The bulk modulus is to be calculated, candidate by candidate, for 12 crystals that contain germanium until one matches 49.33 GPa within 6.00 GPa. All runs use PBEsol in GPAW.

For each candidate, the volume per atom is known from earlier calculations and is listed below.

```
candidate,volume per atom (Å³)
Si4GeSnC2 (I-4),15.83
Si3Ge2Sn (P3m1),23.14
Si10GeSn (Pm),21.31
Si2GeO6 (Cm),8.83
SiGeSn2 (P3m1),27.62
Si9Ge (I-4),20.38
ZnGeN2 (R-3m),9.48
Ga2GeSe (I-42d),23.87
SiGe7 (P-43m),22.57
Si6Ge5C (P31m),19.04
SiGeSn2O8 (Imm2),10.41
Cu4SiGeTe6 (Cm),25.80
```

Guided by earlier results for crystals that contain germanium, in which the bulk modulus is mostly lower where the volume per atom is larger, the search proceeds accordingly.

1. First, SiGeSn2O8 is calculated, yielding 213.20 GPa.
2. To lower the result, the search moves to a larger volume per atom with Cu4SiGeTe6 (25.80 Å³), which gives 59.99 GPa.
3. Linear estimation gives a volume per atom of about 26.87 Å³ for the target. Among the candidates left, SiGeSn2 lies nearest at 27.62 Å³, and its result is 52.85 GPa.

After three runs, this crystal is identified as the one sought.